## Search for the strain along [11-20] under uniaxial stress that gives Zr (hcp) the wanted volume per atom

For Zr (hcp), the strain along [11-20] under uniaxial stress was sought at which the calculated volume per atom equals 22.46 Å³ within 0.01 Å³. All runs used PBEsol in the unnamed plane-wave code. At -1.2, 0, +1.2 and +2.4 %, and at no other setting, runs could be performed.

At +2.4 %, the initial value is 22.59 Å³. Given that stretching a crystal usually gives it more volume, and that the value so far is too high, the next setting is +1.2 %. It gives 22.54 Å³. Next, -1.2 % is chosen as the available setting nearest to -0.7 %, where a straight line through the last two results meets the target. It gives 22.36 Å³. Joining the last two runs by a straight line gives an estimate of about +0.1 %, and the closest setting that can be used, 0 %, gives 22.46 Å³. This lies within the tolerance, so the search ends here.